A search among crystals of space group P3m1 that contain arsenic for a chosen volume per atom

Among 12 crystals of space group P3m1 that contain arsenic, I looked for one with a volume per atom of 26.331 Å³, within 0.500 Å³, calculating the volume per atom with r2SCAN+rVV10 in the unnamed code for one candidate at a time.

The known values of mean atomic mass for the candidates are these:

```
candidate    mean atomic mass (u)
Al2AsP                         40
Sc2Bi2AsCl                    103
Cd2AsBr                        95
SnAsBr                         91
Ga3Sb2As3N4                    61
In2Sb3As4N3                    78
GaInAs2                        84
Al2GaSbAs2                     66
Bi5AsTe3Se3                   145
AlIn2As3                       80
BiAsTe2                       135
AlB2As3                        46
```

For crystals of space group P3m1 that contain arsenic, earlier results indicate that the volume per atom is mostly larger where the mean atomic mass is higher. The choice of candidates followed this.

The first candidate was Bi5AsTe3Se3, for which the volume per atom came out as 31.012 Å³. That is too high, so I took a crystal with a lower mean atomic mass next: Sc2Bi2AsCl, with a mean atomic mass of 103 u. It gave 26.325 Å³. This is the crystal sought. The search took two runs in total.